# Finding the pressure that gives Ta2O5 (Cmmm) a target density

The density of Ta2O5 (Cmmm) should come to 7.678 g/cm³, within 0.009 g/cm³. Runs with r2SCAN in VASP search for the pressure that gives it. Runs are possible only at 0, 1.5, 3, 4.5 and 6 GPa.

A first run at 0 GPa yields 7.564 g/cm³. Pressure raises the density. With the current value too low, the next setting is 3 GPa, which yields 7.659 g/cm³. The step helped but was too small, so 4.5 GPa is tried next and gives 7.704 g/cm³. The target of 7.678 g/cm³ falls between the results for 3 GPa and 4.5 GPa, and neither is close enough. The best available is 3 GPa, with 7.659 g/cm³. Interpolating linearly between the two gives about 3.6 GPa.

In order of execution, the runs described above were:

| pressure (GPa) | density (g/cm³) |
|---|---|
| 0 | 7.564 |
| 3 | 7.659 |
| 4.5 | 7.704 |